Finding the strain along [001] under uniaxial stress at which LaLuO3 (Pnma) reaches the wanted volume per atom

At what strain along [001] under uniaxial stress does the volume per atom of LaLuO3 (Pnma) come to 14.46 Å³, within 0.01 Å³? The runs below, done with MACE-MPA-0+D3(BJ) in MACE 0.3.16, answer this. Keep in mind that we can run it at 0, +1, +2 and +3 %, and at no other setting.

The first run was at 0 %, with a result of 14.34 Å³. The value so far is too low. Since stretching a crystal usually gives it more volume, the next setting belongs on the side that corrects this, so I tried +2 %, which gives 14.46 Å³. This result is close enough to 14.46 Å³, so no further runs are needed. The search took two runs in total.